We searched 14 crystals that contain chromium for a crystal whose volume per atom equals 11.01 Å³ to within 0.50 Å³, calculating one candidate at a time with PBE in VASP 6.6.1.

The following table gives the mean atomic mass of each candidate, which was available beforehand.

| candidate | mean atomic mass (u) |
|---|---|
| Cr4AlC3 (P6_3/mmc) | 34 |
| TiCrSi4 (P2) | 35 |
| TiNbCr2N2 (P4mm) | 45 |
| ZrCr6Ga6 (Immm) | 63 |
| MgCr2Se4 (spinel) | 63 |
| MnCrTe2 (P4/mmm) | 91 |
| Er2V2Cr2Ga5 (Ibam) | 81 |
| HfCrAl (Pm) | 86 |
| ZnCr2S4 (spinel) | 43 |
| Cr6Co6B (Fd-3m) | 52 |
| Sc2Cr3Co9As7 (P-6) | 62 |
| Hf9CrGaMo3 (P6_3/mmc) | 144 |
| CrSi (zinc blende) | 40 |
| Zr3TaCr2 (Fd-3m) | 93 |

The choice was guided by earlier results for crystals that contain chromium, in which a higher mean atomic mass mostly went with a larger volume per atom.

For HfCrAl, the first crystal calculated, the result was 16.21 Å³. The next candidate, Cr6Co6B, was chosen for its lower mean atomic mass of 52 u, because the previous value was too high. It gave 10.76 Å³. This value agreed with the target of 11.01 Å³ within the tolerance, and the crystal was taken as the one sought.